**PbTiO3 (P4mm): setting the mean nearest-neighbour distance by pressure**

Sought here is the pressure that gives PbTiO3 (P4mm) a mean nearest-neighbour distance of 2.0170 Å within 0.0020 Å. The values come from PBE in Quantum ESPRESSO 7.5. Runs are possible only at 0, 4, 8 and 16 GPa.

The search begins at 0 GPa, with a result of 1.9900 Å.

Starting from an extreme setting gave a value that was too low. That leaves settings on one side only, and 8 GPa comes next, with a result of 2.0177 Å.

The target of 2.0170 Å is met within the tolerance, and the search is complete after two runs.